Finding the right strain along [100] under uniaxial stress for the mean nearest-neighbour distance of Ta3N5 (Cmcm)

For Ta3N5 (Cmcm), we want a mean nearest-neighbour distance of 2.0091 Å (within 0.0010 Å) and ask which strain along [100] under uniaxial stress gives it. Calculations with r2SCAN in VASP 6.6.1 were used to find out. The runs were limited to -3, -1.5, 0, +1.5 and +3 %, so no other settings were available to us.

We started at 0 % and got 1.9976 Å.
Our current value is too low. From physics we expect that stretching a crystal usually moves its atoms apart. Following that, we chose +1.5 %, and it gave 2.0030 Å.
A straight line through the last two runs reaches the target at about +3.2 %. The nearest setting we can use is +3 %, and it gives 2.0091 Å.
That is within the tolerance, so the search stops here.